**Selection of a crystal by mean nearest-neighbour distance from crystals of space group R-3c**

The aim was to find which of 11 crystals of space group R-3c had a mean nearest-neighbour distance of 2.36 Å, within 0.02 Å. The mean nearest-neighbour distance was calculated for one candidate at a time with LDA in VASP 6.6.1.

Known values of the mean atomic mass for the candidates were as follows.

<table>
<tr><th>candidate</th><th>mean atomic mass (u)</th></tr>
<tr><td>LiNbO3</td><td>29.57</td></tr>
<tr><td>SrHfO3</td><td>62.82</td></tr>
<tr><td>LaGaO3</td><td>51.33</td></tr>
<tr><td>Sc2O3</td><td>27.58</td></tr>
<tr><td>NaNO3</td><td>17.00</td></tr>
<tr><td>Li2Cl3</td><td>24.05</td></tr>
<tr><td>NbCu5</td><td>68.44</td></tr>
<tr><td>La2O3</td><td>65.16</td></tr>
<tr><td>LiBiO3</td><td>52.78</td></tr>
<tr><td>NbCuO3</td><td>40.89</td></tr>
<tr><td>Au2Cl3</td><td>100.06</td></tr>
</table>

The choice of candidates followed a trend seen in earlier results for crystals of space group R-3c: where the mean atomic mass was higher, the mean nearest-neighbour distance was mostly larger as well.

First, LiNbO3 was calculated. Its mean nearest-neighbour distance came out as 1.94 Å. The result lay below the target. The next candidate, SrHfO3, had a higher mean atomic mass (62.82 u) and gave 2.14 Å. Linear estimate of the mean atomic mass at the target: about 99.39 u. Nearest remaining candidate: Au2Cl3 (100.06 u). Result: 2.56 Å. Too high. A lower mean atomic mass was sought, and NbCu5, at 68.44 u, gave 2.51 Å. The result lay above the target. The next candidate, La2O3, had a lower mean atomic mass (65.16 u) and gave 2.37 Å. It matched 2.36 Å within the tolerance, which identified it as the crystal looked for. The search took five runs.